## Finding the strain along [0001] under uniaxial stress that gives Ti4CrAlN2 (P-6m2) a chosen mean nearest-neighbour distance

We want to find the strain along [0001] under uniaxial stress at which Ti4CrAlN2 (P-6m2) has a mean nearest-neighbour distance of 2.241 Å, within 0.001 Å. To find it, we use calculations with PBEsol, carried out in VASP 6.6.1. Calculations are available only at the following settings: -0.5, 0, +0.5 and +1 %.

The search begins at +0.5 %, where the result is 2.237 Å. The value so far is too low. Since stretching a crystal usually moves its atoms apart, the next setting should lie on the side this indicates, so we try +1 %. It gives 2.240 Å. That is close enough to 2.241 Å, and the search stops after two runs.